## Finding the biaxial strain in the (110) plane at which CsAu (CsCl type) attains a chosen Poisson's ratio

At what biaxial strain in the (110) plane does CsAu (CsCl type) reach a Poisson's ratio of 0.265, within 0.001? I addressed this with a series of PBEsol calculations in Quantum ESPRESSO. Calculations can be carried out only at the following settings: 0, +0.8, +1.6 and +2.4 %.

The initial calculation at +1.6 % resulted in 0.258. The result is too low, but one point cannot show the direction of change, so I added a run at 0 %. This gave 0.271.

The last two runs, joined by a straight line, point to about +0.74 %. At +0.8 %, the closest available setting, I obtained 0.265. The value at +0.8 %, 0.265, satisfies the target. This required three runs altogether.